Which of 11 crystals that contain nitrogen has a Young's modulus of 92.03 GPa within 10.00 GPa? Candidates are calculated one at a time with SevenNet-l3i5 in SevenNet 0.13.0.

For each candidate, formation energy is already available from earlier calculations:

```
candidate  structure  formation energy (eV/atom)
MgCdPb2N4        I-4                        0.37
NbMoCN        P4/mmm                       -0.36
TiMo3N4         P2/m                       -0.71
Ti3CrC2N2       Cmmm                       -1.07
VNi3N          Pm-3m                        0.03
TiMo3CN3        P3m1                       -0.62
Zr7NbN8         C2/m                       -1.62
Ta3Al3N8         P-6                       -1.08
Ga2InAs2N       P3m1                        0.00
YInN2       I4_1/amd                       -0.73
Hf2TiCN2        Imm2                       -1.53
```

Among crystals that contain nitrogen, formation energy and Young's modulus mostly move in opposite directions in earlier results: a higher formation energy goes with a lower Young's modulus. The search uses this. NbMoCN is calculated first. Its Young's modulus is 212.91 GPa. The last value is too high. Moving to a higher formation energy, the next candidate is MgCdPb2N4, with 0.37 eV/atom. It gives 89.11 GPa. This crystal meets the target of 92.03 GPa within tolerance. The search ends after two runs.